Using UPET with PET-OMAD-S, we screen 10 crystals of space group R3m that contain phosphorus one by one for a density of 5.315 g/cm³ within 0.100 g/cm³.

The table gives the known mean atomic mass of every candidate.

```
candidate   mean atomic mass (u)
BaSrPI                     95.71
Al3Ga2AsP4                 41.92
Al8SbAsP6                  37.40
Ga5AsP4                    54.74
AlGa2InP4                  50.64
In7SbAs5P                  95.08
InCdPS                     72.57
Al4GaP5                    33.25
Al3In2P5                   46.55
In5SbAs2P2                 90.77
```

Guided by earlier results, in which crystals of space group R3m that contain phosphorus with a higher mean atomic mass mostly show a higher density, the search proceeds accordingly.

InCdPS is tried first, with a density of 4.796 g/cm³. Since the value lies below the target, we turn to In7SbAs5P, whose mean atomic mass is higher at 95.08 u. It gives 5.505 g/cm³. Linear estimation suggests a mean atomic mass of about 89.05 u. Among those left, In5SbAs2P2 (90.77 u) is closest, with a result of 5.337 g/cm³. This crystal meets the target of 5.315 g/cm³, ending the search after three runs.